At what share of Sb replaced by As does the lattice parameter a of InSb (wurtzite) reach 4.4472 Å, to within 0.0100 Å? We answer this with calculations using MACE-MPA-0 in MACE 0.3.16. Only the settings 0, 33.3, 66.7, 83.3 and 100 % are open to calculation, so the search proceeds over this list alone.

Our first run is made at 0 %, and it gives 4.6792 Å. The value from the first run, made at an extreme setting, is too high. Because no setting lies further out on that side, the search must turn toward the others, and the next run, with 66.7 %, gives 4.4743 Å.

If the last two results are joined by a straight line, the target falls at about 76 %. We calculate at 83.3 %, the available setting nearest to it, and get 4.4247 Å. The search therefore ends without a setting that satisfies the tolerance. Between the neighbouring settings 66.7 % and 83.3 % the result passes through the target of 4.4472 Å, but neither run lands close enough to it. The best we can offer is 83.3 %, with 4.4247 Å. Interpolating linearly between the two results, we would expect to reach the target at about 76 %.

For reference, every run from this exercise is collected in the following table in the order it was carried out.

```
share replaced (%)   a (Å)
0                   4.6792
66.7                4.4743
83.3                4.4247
```